**Selection from crystals of space group F-43m by mean nearest-neighbour distance**

The aim is to identify, among 10 crystals of space group F-43m, one with a mean nearest-neighbour distance of 2.18 Å (within 0.03 Å), calculating candidates one after another with r2SCAN in VASP. Already available for all candidates is the mean atomic mass, as listed here.

\begin{tabular}{lr}
\hline
candidate & mean atomic mass (u) \\
\hline
Li2CdAg & 59 \\
Ag8S & 99 \\
InCd2Ag & 112 \\
Mg4ZrSnO8 & 31 \\
Be4TeSe7 & 60 \\
Si7GeC8 & 23 \\
NaLaHfTiO6 & 48 \\
LiLaHfTiO6 & 47 \\
BaMgHfTiO6 & 48 \\
KLaHfTiO6 & 50 \\
\hline
\end{tabular}

In earlier results for crystals of space group F-43m, a higher mean atomic mass usually came with a larger mean nearest-neighbour distance. Candidates were selected with this in mind. The first candidate is Mg4ZrSnO8, with a calculated mean nearest-neighbour distance of 2.01 Å. Since the value is below the target, the next choice is LiLaHfTiO6, whose mean atomic mass is higher at 47 u. The result is 2.12 Å. From a straight line through the two most recent results, the target corresponds to a mean atomic mass of roughly 56 u. The nearest remaining candidate, Li2CdAg (59 u), gives 2.83 Å. The value lies above the target. The search therefore moves to NaLaHfTiO6, whose mean atomic mass of 48 u is lower, and obtains 2.12 Å. Since the value falls short, a candidate with a higher mean atomic mass comes next. That is KLaHfTiO6 (50 u), which gives 2.14 Å. At the end of the search, no candidate matched. The results so far, combined with the rule that guided the selection, narrow the expected mean atomic mass to values between 50 u and 59 u. No candidate left untried falls within these bounds. The closest result, 2.14 Å, was obtained for KLaHfTiO6 over five runs in total.